Calculations with r2SCAN in VASP 6.6.1 were run one candidate at a time to find which of 13 films with (100) faces had a minimum direct gap of 2.96 eV, within 0.08 eV. For each candidate, the mean nearest-neighbour distance was available from previous calculations. These values are listed here.

| candidate | crystal structure | film | mean nearest-neighbour distance (Å) |
|---|---|---|---|
| Al2InSb3(100) | Imm2 | 4.4 Å | 2.653 |
| ZnCdHgTe3(100) | Imm2 | 6.7 Å | 2.713 |
| ThSO(100) | P4/nmm | 9.8 Å | 2.511 |
| YSc4N5(100) | I4/m | 10.8 Å | 2.161 |
| GaAlN2(100) | Pca2_1 | 8.2 Å | 1.835 |
| AlGa2P3(100) | C2 | 11.6 Å | 2.339 |
| Ag3PS4(100) | Pmn2_1 | 11.3 Å | 2.215 |
| Ga2InAs2P(100) | Imm2 | 4.1 Å | 2.374 |
| NaNO2(100) | Imm2 | 7.1 Å | 1.535 |
| In5Sb2As3(100) | I-4m2 | 8.9 Å | 2.689 |
| NaCuSe(100) | P4/nmm | 4.0 Å | 2.508 |
| ZrTiO4(100) | Pmma | 5.8 Å | 1.921 |
| ZrS2(100) | Pca2_1 | 12.8 Å | 2.481 |

We used a trend seen in earlier results for films with (100) faces: a larger mean nearest-neighbour distance mostly went with a smaller minimum direct gap. The calculation for the first candidate, YSc4N5(100), gave 1.01 eV. That was too low, so a crystal with a smaller mean nearest-neighbour distance came next: NaNO2(100), whose mean nearest-neighbour distance was 1.535 Å. It gave 2.96 eV. This was the crystal in question, found after two runs.